Calculations with PBEsol (unnamed code) were used to establish which isotropic strain brings the band gap of MgTe (zinc blende) to 2.08 eV, with a tolerance of 0.01 eV. Only the settings -2, -1.5, -0.5, 0, +0.5, +1, +1.5, +2, +2.5 and +3 % were accessible in the calculations.

At 0 %, the initial value is 2.35 eV. To see which way to move from a value that is too high, the setting is changed to −2 %, where the result is 2.62 eV. Next, +2 % is chosen as the available setting nearest to +2.00 %, where a straight line through the last two results meets the target. It gives 2.10 eV. A further step in the same direction, to +2.5 %, gives 2.04 eV. Although 2.08 eV falls between the results for the neighbouring settings +2 % and +2.5 %, neither comes within the tolerance. Of the two, +2 % is closer, giving 2.10 eV. Interpolating linearly between them places the target at about +2.17 %.